At what biaxial strain in the (001) plane does the density of TiVCo2Si2 (P2_1/m) come to 5.919 g/cm³, within a tolerance of 0.010 g/cm³? This is settled by calculations at the MACE-MPA-0 level in MACE 0.3.16. Calculations are, however, available only at -1, 0, +1 and +2 %, so the answer must be drawn from these settings alone.

Starting at 0 %, one obtains 5.983 g/cm³. +2 % is the setting taken next. The reasoning is straightforward: the value is at present too high, and stretching a crystal usually lowers its density. At +2 % the calculation gives 5.852 g/cm³. Taking the last two results to lie on a straight line gives an estimate of about +1.0 %, and the run is made at the nearest available setting, +1 %. It gives 5.918 g/cm³. This agrees with the target of 5.919 g/cm³ to within the tolerance, and the search ends after three runs.